# Finding the right pressure for a target mean nearest-neighbour distance of LaMnO3 (cubic perovskite)

Using PBE in Quantum ESPRESSO, we search for the pressure that gives LaMnO3 (cubic perovskite) a mean nearest-neighbour distance of 2.0677 Å, within a tolerance of 0.0020 Å. In this set of calculations, runs are possible at 0, 3, 6, 9 and 12 GPa and nowhere in between.

We start at 0 GPa and get 2.1129 Å. We are too high at the moment. Recall that pressure usually brings the atoms closer together. Following that, we try 6 GPa next, which gives 2.0906 Å. Going by a straight line through the two latest runs, the target sits at about 12.2 GPa. We run at 12 GPa and obtain 2.0671 Å. That meets the target, so we stop after three runs.